We sought the strain along [001] under uniaxial stress at which the band gap of YAlO3 (Imma) reaches 4.43 eV within 0.01 eV, using AM05 calculations in Quantum ESPRESSO 7.5. All structures used here were relaxed beforehand with PBEsol. Calculations are available only at the following settings: -0.75, 0, +0.75 and +1.5 %.

The first run, at +0.75 %, gives 4.32 eV. This lies below the target. A second run at 0 %, needed to determine the direction of change, yields 4.38 eV. A straight line through the last two runs reaches the target at about -0.63 %. The nearest available setting, -0.75 %, gives 4.43 eV. The result is within the tolerance, so no further runs were required.